Search among crystals of three elements for a given minimum direct gap

Which of these 11 crystals of three elements reaches a minimum direct gap of 4.1 eV within 0.1 eV? Running them in turn with WC in GPAW 26.7.0. Structures were relaxed beforehand with a different method, r2SCAN. Mean atomic mass is already known for every candidate. Listed below.

```
candidate	mean atomic mass (u)
NaAuO2 (C2/m)	63
Si3GeO8 (Pmmm)	24
GaCuS2 (P6_3/mmc)	49
ScCuS2 (P3m1)	43
Al2SbAs (Pmn2_1)	63
Si2SnN4 (P2_1/m)	33
B3AsP2 (P3m1)	28
HfTiO4 (Pc)	48
AlB5N6 (R3)	14
ScAsO4 (I4_1/amd)	31
Ga2SbP (Pmm2)	73
```

Earlier results on crystals of three elements: as the mean atomic mass rises, the minimum direct gap mostly falls. A higher mean atomic mass usually means a smaller minimum direct gap. This guides which candidate to try.

First candidate: Al2SbAs. Minimum direct gap: 0.8 eV.

This is below the target, so a crystal with a lower mean atomic mass is next: Si3GeO8, with 24 u. It gives 4.1 eV.

The crystal we looked for is found. The search ends.